Which of 13 crystals of three elements has an effective electron mass of 1.238 mₑ, within 0.100 mₑ? We calculate the effective electron mass one candidate at a time with revTPSS in VASP 6.6.1. For each candidate, the minimum direct gap is already known from earlier calculations:

| candidate | structure | minimum direct gap (eV) |
|---|---|---|
| Sr3SbAs | Pm-3m | 0.330 |
| HfGeO4 | P-42_1m | 2.477 |
| Na3TaS4 | I-43m | 2.291 |
| LiTaO3 | R-3 | 4.526 |
| ZrSi3O8 | C2/m | 3.156 |
| CaZn2P2 | P-3m1 | 1.164 |
| LiBiO3 | R-3 | 1.490 |
| Sc3In2N5 | I4/mmm | 0.385 |
| ZrCdN2 | R-3m | 2.243 |
| CaZn2N2 | P-3m1 | 0.645 |
| Si3CO8 | C2/m | 3.057 |
| Rb3NbO8 | I-42m | 2.960 |
| TaAgO3 | R-3c | 1.897 |

Earlier results for crystals of three elements show that those with a larger minimum direct gap mostly have a larger effective electron mass, and this guides the choice.

1. For CaZn2P2, the first candidate, we get 0.324 mₑ.
2. To bring the value up, we take HfGeO4, a crystal with a larger minimum direct gap of 2.477 eV. The result is 0.380 mₑ.
3. The last value lies below the target, so the next candidate needs a larger minimum direct gap. We choose ZrSi3O8 (3.156 eV), which gives 1.174 mₑ.

With this result the crystal matches 1.238 mₑ, and the search stops after three runs.